# Finding a crystal with a chosen lattice parameter a among crystals of space group P3m1 that contain arsenic

Which of 10 crystals of space group P3m1 that contain arsenic has a lattice parameter a of 4.055 Å, within 0.007 Å? The lattice parameter a is calculated with MACE-MPA-0+D3(BJ) in MACE 0.3.16, one candidate at a time.

Known values of the mean atomic mass for the candidates are as follows.

| candidate | mean atomic mass (u) |
|---|---|
| GaInAs2 | 83.60 |
| Ga6As5N | 67.25 |
| AlInAs2 | 72.91 |
| Ga5InAs6 | 76.08 |
| Ga3AlAs4 | 66.98 |
| Al2SbAs | 62.66 |
| Al4SbAs2P | 51.31 |
| In4SbAs2P | 95.23 |
| Ga4SbAs2P | 72.68 |
| Al5Ga3As8 | 58.97 |

The choice is guided by earlier results for crystals of space group P3m1 that contain arsenic: in these, a higher mean atomic mass mostly accompanies a larger lattice parameter a.

1. For the first candidate, Al4SbAs2P, the lattice parameter a is found to be 4.017 Å.
2. As the value is below the target, Al5Ga3As8 is tried next, having a higher mean atomic mass (58.97 u). It yields 4.008 Å.
3. The result for Al5Ga3As8 does not follow the rule of thumb and lies further from the target. Factors other than the mean atomic mass must matter, so the search is continued. As the value is below the target, Ga3AlAs4 is tried next, having a higher mean atomic mass (66.98 u). It yields 4.010 Å.
4. This is too low, so a crystal with a higher mean atomic mass is taken next: Ga4SbAs2P, whose mean atomic mass is 72.68 u. It gives 4.038 Å.
5. From a straight line through the last two points, a mean atomic mass of about 76.14 u is expected to meet the target. Ga5InAs6 comes closest at 76.08 u and gives 4.058 Å.

With the target at 4.055 Å, this result is close enough, and the search concludes with this crystal.